## A wanted mean nearest-neighbour distance within a set of crystals that contain aluminium

The task is to find, among 11 crystals that contain aluminium, one whose mean nearest-neighbour distance is 2.3135 Å to within 0.0300 Å. Each candidate is calculated in turn with LAK in VASP. For every candidate we already know the mean atomic mass, as the following table shows.

| candidate | structure | mean atomic mass (u) |
|---|---|---|
| Y6Al2O | Fm-3m | 67 |
| Al3RhRu2 | P-3m1 | 64 |
| AlGaIn4N6 | P3 | 53 |
| AlAu2 | I4/mmm | 140 |
| GaAlN2 | Pmn2_1 | 31 |
| AlP | R-3m | 29 |
| LaAlO3 | Imma | 43 |
| Zn3AlInO6 | R3m | 39 |
| Sc2AlInN4 | Cmmm | 36 |
| Ta12AlAgPt2 | P2/m | 169 |
| Al2SeS | Pmn2_1 | 41 |

The search is guided by a trend seen in earlier results for crystals that contain aluminium, where a higher mean atomic mass mostly goes with a larger mean nearest-neighbour distance. We start with Al3RhRu2. Its mean nearest-neighbour distance is 2.5977 Å. Since we are above the target, we move to a lower mean atomic mass. The candidate is AlP (29 u), and it gives 2.3108 Å. This crystal is the one we were looking for, since its result lies within the tolerance of the target.